The lattice parameter a of Ti2CoW (P4/mmm) is to be brought to 4.305 Å, within 0.004 Å, by choosing the share of Co replaced by Ni. The calculations use the unnamed code with PBEsol. Calculations can be done at 0, 33.3, 66.7 and 100 % and at no other setting.

Starting at 33.3 %, the result is 4.327 Å. This is too high, and one run does not show which way to go, so a second run is made at 66.7 %. It gives 4.350 Å. The last two runs, joined by a straight line, point to about 1 %. At 0 %, the nearest setting available, the result is 4.304 Å. This agrees with 4.305 Å to within the tolerance, and the search is complete.